### Finding a crystal with a wanted elastic constant C11 among crystals that contain zirconium

There are 11 crystals that contain zirconium to choose from, and the one wanted has an elastic constant C11 of 154.4 GPa, to within 5.0 GPa. Its elastic constant C11 is found by calculations with PBE+D3(BJ) in VASP 6.6.1, done for one candidate after another.

The following table shows the mean nearest-neighbour distance of the candidates, which is known from earlier calculations.

```
candidate  structure  mean nearest-neighbour distance (Å)
Zr2HfSeS5       P3m1                               2.5636
ZrHf3P4I4       P3m1                               2.6764
ZrPtS4          P3m1                               2.4716
ZrTe2      CdI2 type                               2.8874
ZrSnTe        P4/nmm                               2.9796
ZrTiSe4        P-3m1                               2.6170
ZrO2       CdI2 type                               2.1182
ZrSiTe        P4/nmm                               2.7675
Zr3SeS5         P3m1                               2.5706
ZrS2          P6_3mc                               2.5569
ZrSnTe4        P-3m1                               2.9226
```

Earlier results for crystals that contain zirconium show that those with a larger mean nearest-neighbour distance mostly have a lower value of the elastic constant C11. This was used to guide the choice of candidates.

For the first candidate, Zr3SeS5, the calculated elastic constant C11 is 133.4 GPa.

The value is too low. The next choice is therefore ZrPtS4, which has a smaller mean nearest-neighbour distance of 2.4716 Å, and its result is 157.7 GPa.

Since this lies within the tolerance, this crystal is the one being searched for.